# Tuning TlCl (rock salt) to a wanted ionisation energy by varying the thickness of a film with (001) faces

We want the thickness of a film with (001) faces at which TlCl (rock salt) has an ionisation energy of 6.609 eV, give or take 0.010 eV. The runs below use PBE0@PBE in GPAW. The crystal structures were relaxed beforehand with PBE, not with the method used for these values. The settings available are 6.5, 9.8, 13.1 and 16.3 Å. No other values can be run.

The run at 9.8 Å is the starting point, and it yields 6.664 eV. Too high, but a single run doesn't show the trend. A second run at 16.3 Å gives 6.520 eV. The target now lies between the results at 9.8 Å and 16.3 Å, so the next run is at 13.1 Å, in between. It gives 6.614 eV. This is within tolerance. The answer is 13.1 Å, giving 6.614 eV, found after three runs.